The aim is a volume per atom of 8.058 Å³ (tolerance 0.030 Å³) for AlBN2 (P3m1), to be reached by varying the biaxial strain in the (0001) plane. Calculations use PBEsol in VASP. Runs can be carried out only at -2, -1, 0, +1 and +2 %, with no intermediate settings.

Starting from 0 %, the calculation gives 8.211 Å³. −2 % is chosen next because the value is too high and stretching a crystal usually gives it more volume. This run gives 7.941 Å³. Drawing a straight line through the last two results points to about −1.1 %. The run at −1 %, closest to this, gives 8.076 Å³. The search is complete after three runs, since this value matches the target within the tolerance.